We looked for the pressure that brings the band gap of H4SeCN2 (Pmc2_1) to 2.46 eV (tolerance 0.01 eV), calculating with rVV10 in VASP. Only 0, 1, 2 and 3 GPa can be used as settings for the runs.

At 0 GPa the result is 2.60 eV.
Starting from an extreme setting gave a value above the target. That leaves only the settings on one side, and 1 GPa comes next, at 2.54 eV.
From the last two runs, a linear estimate gives roughly 2.3 GPa. The run at 2 GPa, the closest available, yields 2.47 eV.
That meets the tolerance, and the search finishes after three runs.

The full sequence of runs is set out below in the order in which they were made.

| pressure (GPa) | band gap (eV) |
|---|---|
| 0 | 2.60 |
| 1 | 2.54 |
| 2 | 2.47 |